### Setting the volume per atom of Lu (hcp) by varying the uniaxial strain along x

At which uniaxial strain along x does the volume per atom of Lu (hcp) reach 26.90 Å³, within 0.06 Å³? Calculations with PBEsol in the unnamed plane-wave code answer this. Runs can only be done at -3, -2.5, -2, -1.5, -1, -0.5, 0, +0.5, +1, +1.5, +2, +2.5 and +3 %. Nothing in between is available.

Starting at −0.5 %, the calculation returns 27.41 Å³. So far the result is too high. It is known that stretching a crystal usually gives it more volume. This points to −1 % as the next setting, and it gives 27.28 Å³. A straight line through the last two runs reaches the target at about −2.46 %. The nearest available setting is −2.5 %, which gives 26.86 Å³. This lies within the tolerance, and the search ends.